The task is to find, among 9 crystals with the cubic perovskite structure, a crystal with a longitudinal speed of sound of 4.05 km/s within 0.10 km/s. We use MACE-MPA-0 in MACE and treat the candidates one by one. Before any calculation, we have the mean atomic mass of every candidate, as follows.

```
candidate  mean atomic mass (u)
BaSiO3                     42.7
CdPbO3                     73.5
SrGeS3                     51.3
NaSbO3                     38.5
ScInO3                     41.6
SrHfO3                     62.8
SrNbO3                     45.7
ZrSnO3                     51.6
CsGeBr3                    89.1
```

The choice of the next candidate follows a trend seen in earlier results for crystals with the cubic perovskite structure: a higher mean atomic mass mostly comes with a lower longitudinal speed of sound.

The first candidate is ZrSnO3, and its longitudinal speed of sound comes out as 6.36 km/s. We are above the target and move to CdPbO3, whose mean atomic mass of 73.5 u is higher. This gives 4.08 km/s. This crystal matches the target 4.05 km/s and ends the search after two runs.